Which of 13 crystals of space group R3 has a minimum optical phonon frequency of 110 cm⁻¹, within 4 cm⁻¹? The minimum optical phonon frequency is calculated with PET-OMat-S in UPET 0.3.1, one candidate at a time.

The table below lists the bulk modulus for each candidate, as obtained in earlier calculations.

```
candidate  bulk modulus (GPa)
ZrTi2MnO6               171.7
In7As6P                  49.2
HfNi2SnO6               160.0
Al2FeRuO6               179.8
Ti2ZnNiO6               172.4
HfFe2PbO6               131.4
NiIr3Si4                220.4
AlNi2SbO6               186.6
Li2NbVO6                 98.4
LaTi2SbO6               101.8
Al3GaS6                  92.2
Ti2MnPbO6               115.0
Cr2InBiO6               152.5
```

The selection was guided by earlier results for crystals of space group R3, according to which those with a higher bulk modulus mostly have a higher minimum optical phonon frequency. The first candidate is Ti2ZnNiO6. Its minimum optical phonon frequency comes out as 132 cm⁻¹. To bring the value down, Cr2InBiO6 is calculated (bulk modulus 152.5 GPa, lower): 114 cm⁻¹. This matches the target within the tolerance, and the search ends with this crystal.